# Locating the pressure at which CaCo2SnO6 (R32) reaches the wanted lattice parameter a

Goal: find the pressure at which the lattice parameter a of CaCo2SnO6 (R32) reaches 5.29 Å, within 0.01 Å. We run PET-OMat-S calculations in UPET. The setup allows runs at 0, 3, 6 and 9 GPa and at no other settings.

We start at 0 GPa and get 5.32 Å. We know that pressure usually shortens the lattice parameters. With the value too high, the next setting is 6 GPa, and it returns 5.27 Å. Drawing a straight line through the last two points puts the target near 3.6 GPa. At 3 GPa, the nearest option, we obtain 5.29 Å. That is within the tolerance. The search takes three runs in total.